Searching crystals that contain lead for a target linear thermal expansion coefficient at 300 K

We screened 16 crystals that contain lead for a linear thermal expansion coefficient at 300 K of 31 ×10⁻⁶/K, within 1 ×10⁻⁶/K, by calculating one candidate at a time with PET-OMAD-S in UPET. For each candidate, the shear modulus had been obtained in earlier calculations. These values are shown below.

| candidate | structure | shear modulus (GPa) |
|---|---|---|
| CdPb2SeS2 | P-3m1 | 22.9 |
| Ni3Pb | Cu3Au type | 60.8 |
| Pd3Pb | Cu3Au type | 50.9 |
| CdPbSe2 | R-3m | 24.0 |
| CaPb3 | Cu3Au type | 15.2 |
| SnPb2SeS2 | P-3m1 | 25.0 |
| Sr6SnPbO2 | Fm-3m | 36.2 |
| Pt3Pb | Cu3Au type | 46.9 |
| CaPbTe2 | P4/mmm | 21.8 |
| PbSnS2 | R-3m | 25.8 |
| Li2AgPb | F-43m | 15.5 |
| Pb3TeSe2 | P-3m1 | 24.1 |
| Pd6SnPb | Fm-3m | 56.6 |
| Ba3PbF8 | Pm-3m | 18.7 |
| SnPb3 | Cu3Au type | 9.1 |
| Na2CdPb | F-43m | 10.6 |

Candidates were chosen according to earlier findings for crystals that contain lead, in which a higher shear modulus mostly accompanied a smaller linear thermal expansion coefficient at 300 K.

1. The calculation for SnPb2SeS2, the first candidate, yielded 26 ×10⁻⁶/K.
2. Since the value fell short of the target, the next candidate was chosen with a lower shear modulus. The calculation for CaPb3 (15.2 GPa) yielded 24 ×10⁻⁶/K.
3. Against the expected tendency, CaPb3 gave a value further from the target. The shear modulus was therefore not the only factor, and the search went on. As the result was too low, SnPb3 followed, with a lower shear modulus of 9.1 GPa. It gave 31 ×10⁻⁶/K.

The result met the target of 31 ×10⁻⁶/K within the tolerance, and this crystal was taken as the one sought.